This search covers 9 crystals of space group R3m. The target is a band gap of 1.160 eV, within 0.090 eV, calculated with PBEsol in VASP for one candidate at a time. The structures used were those relaxed previously with LDA, a separate method. The table below gives the known mean atomic mass of every candidate.

```
candidate    mean atomic mass (u)
Co7W3Mo3                     96.3
InGaZnO4                     44.8
Ge3C                         57.5
Cs2In2Br3F3                  79.2
SiC                          20.0
Co2Ni2Cu                     59.8
TiSi3O8                      21.7
Al2AsP                       40.0
In2CS                        68.4
```

For crystals of space group R3m, previous results indicate that the band gap is mostly smaller where the mean atomic mass is higher. Candidates are chosen accordingly.

1. Starting with Co2Ni2Cu, the result is 0.000 eV.
2. This is too low, so a crystal with a lower mean atomic mass is taken next: Al2AsP, whose mean atomic mass is 40.0 u. It gives 1.216 eV.

This crystal is the one sought, and the search ends here.